Target volume per atom: a search among crystals that contain fluorine

Search over 11 crystals that contain fluorine. Target volume per atom: 14.631 Å³ within 0.400 Å³. Each candidate is a separate revPBE calculation in SIESTA.

The mean atomic mass is already known for every candidate:

| candidate | mean atomic mass (u) |
|---|---|
| HfMoN2F2 (P-4m2) | 57 |
| Ca3MgF8 (Pm-3m) | 25 |
| CaF2 (fluorite) | 26 |
| CsNaF2 (R-3m) | 48 |
| SrPdF4 (I4/mcm) | 45 |
| CdF2 (P4_2/mnm) | 50 |
| FeNiF4 (Cmmm) | 32 |
| CaMgF4 (P4/mmm) | 23 |
| CuSnF6 (R-3) | 37 |
| CsKF2 (R-3m) | 53 |
| CsAuF2 (R-3m) | 92 |

Known trend for crystals that contain fluorine: mean atomic mass and volume per atom mostly rise together. The choice of candidates follows this. The first candidate is CsNaF2. Its volume per atom comes out as 20.972 Å³. The result is above the target. CaMgF4 has a lower mean atomic mass (23 u) and is tried next. It gives 12.732 Å³. The result is below the target. FeNiF4 has a higher mean atomic mass (32 u) and is tried next. It gives 12.518 Å³. The result for FeNiF4 moved away from the target, against the rule of thumb. The mean atomic mass is not all that counts. The search goes on. To bring the value up, the search moves to a higher mean atomic mass. With 45 u, SrPdF4 is chosen, and it gives 16.452 Å³. Linear estimate from the last two results: mean atomic mass of about 39 u. Nearest remaining candidate: CuSnF6, 37 u. Result: 14.625 Å³. This crystal fits. The search is complete after five runs.